The question here is which of 10 crystals of three elements has a minimum direct gap of 1.508 eV, within 0.080 eV, where the minimum direct gap is calculated with PBEsol+U in VASP one candidate at a time. The crystal structures used here had been relaxed beforehand with PBEsol. We already have the mean atomic mass for all candidates, and it is listed here.

```
candidate  structure  mean atomic mass (u)
MgTiO3          Imma                    24
TiHgO3          Imma                    59
Zn7Se2S5       I-4m2                    55
Ga2HgS4          I-4                    67
TiZnO3          Imma                    32
ZrTiO4          P2/c                    34
InFeO3           R32                    44
MgZn3O4         P3m1                    36
GaCuSe2        I-42d                    73
MgZnO2          R-3m                    30
```

Among crystals of three elements, a higher mean atomic mass has mostly gone together with a smaller minimum direct gap in earlier results. We use this to choose the next candidate.

A first calculation for TiZnO3 gives a minimum direct gap of 2.532 eV. That is too high, so a crystal with a higher mean atomic mass is next: Zn7Se2S5, whose mean atomic mass is 55 u. It gives 2.150 eV. The target lies below this value. The next crystal should have a higher mean atomic mass, and Ga2HgS4, at 67 u, is chosen. Its result is 1.562 eV. That matches the target of 1.508 eV closely enough, and this crystal is the one the search was after.